This search looked among 12 crystals of space group P-4m2 that contain nitrogen for one with a Young's modulus of 149 GPa, within 6 GPa, calculating one candidate after another with MACE-MPA-0 in MACE. The table below lists the volume per atom of each candidate, taken from earlier calculations.

```
candidate   volume per atom (Å³)
Ga2PN                      16.10
GaInN2                     13.75
RbScCuN2                   19.32
In2PN                      20.46
AlInB2N4                    9.15
Al2PN                      14.76
V3Mn3Ga2N2                 11.96
Mn2NCl                     15.02
KYMgN2                     21.09
CsYCdN2                    25.36
Sc2AlInN4                  13.79
RbTaCuN2                   18.01
```

For crystals of space group P-4m2 that contain nitrogen, a larger volume per atom had mostly gone with a lower Young's modulus in earlier results, and this was used to decide which candidate to try.

The first candidate was RbScCuN2, with a Young's modulus of 41 GPa. This was too low, so a crystal with a smaller volume per atom came next: V3Mn3Ga2N2, whose volume per atom was 11.96 Å³. It gave 189 GPa. Drawing a straight line through the last two results gave a volume per atom of about 13.95 Å³. Sc2AlInN4, at 13.79 Å³, was closest among those left and gave 126 GPa. From the last two results, a linear estimate placed the target near a volume per atom of 13.12 Å³. The candidate closest to this, GaInN2 with 13.75 Å³, gave 151 GPa. This crystal met the target within the tolerance, so the search ended here.